We searched for the share of P replaced by As that gave B2PN (P3m1) a volume per atom of 8.99 Å³, within 0.04 Å³. The calculations used GFN1-xTB in tblite 0.8.0. The available settings were 0, 33.3, 66.7 and 100 %. No others could be used.

First we tried 33.3 %. That gave 9.23 Å³.
That was too high. One run did not show which way to go, so we tried 0 %. It gave 8.97 Å³.
That met the tolerance. The search was over after two runs.